Calculations with r2SCAN in the unnamed code are used to find a suitable biaxial strain in the (0001) plane for SiGe3 (P3m1). The target is a minimum direct gap of 0.72 eV. The tolerance is 0.03 eV. Calculations are restricted to the settings -1.5, -0.75, 0, +0.75 and +1.5 %.

At 0 %, the first run gives 0.59 eV.

The first value falls short of the target. To find the direction, a second run is made at +1.5 %. Its result is 0.34 eV.

A linear estimate from the last two runs puts the target near -0.78 %. The closest setting that can be used is -0.75 %. It gives 0.72 eV.

This value lies within the tolerance. The search is complete after three runs.